This search looked for the biaxial strain in the (001) plane that brought the volume per atom of SiSn3C4 (P-43m) to 14.867 Å³, within 0.030 Å³, using PBE+D3 calculations in CP2K. The calculations could be set up only at the following settings: -1.6, -0.8, 0, +0.8 and +1.6 %.

At 0 %, the first result was 14.740 Å³. The last value was too low. The next setting, +0.8 %, was taken from the side indicated by the fact that stretching a crystal usually gives it more volume, and the run gave 14.883 Å³. Since this lay within the tolerance, the search was complete.